## Finding the pressure that gives MgGa2O4 (spinel) a chosen lattice parameter a

For MgGa2O4 (spinel), the lattice parameter a should reach 8.3669 Å, within 0.0040 Å. The task is to find the pressure at which this happens. Each run is a PBEsol calculation in VASP. Runs are possible only at the following settings: 0, 1.5, 3 and 6 GPa.

I started at 3 GPa. This gives 8.3195 Å.

So far the result is too low. Since pressure usually shortens the lattice parameters, the next setting should be 0 GPa. The run with 0 GPa gives 8.3650 Å.

This value is close enough to 8.3669 Å. No further runs are needed.